At which strain along [010] under uniaxial stress does BN (Fmm2) have a band gap of 4.805 eV, to within 0.020 eV? We address this with TASK calculations in GPAW. Before these calculations, all structures had been relaxed with rev-vdW-DF2. Only the settings -2, -1, 0, +1 and +2 % were available for the runs.

Run one is at 0 %, with a result of 4.915 eV. The result is above the target. With only one point, the direction is unknown. A run at +1 % gives 4.980 eV. The last two runs suggest, on a straight line, a setting of about −1.7 %. The closest available choice is −2 %, which gives 4.768 eV. The runs at −2 % and 0 % lie on opposite sides of the target. The next setting, −1 %, lies between them. It yields 4.847 eV. No setting meets the target of 4.805 eV. The neighbouring settings −2 % and −1 % give results on either side of it, but neither lies within the tolerance. The closer of the two is −2 %, with 4.768 eV. A straight line between the two results reaches the target at about −1.5 %.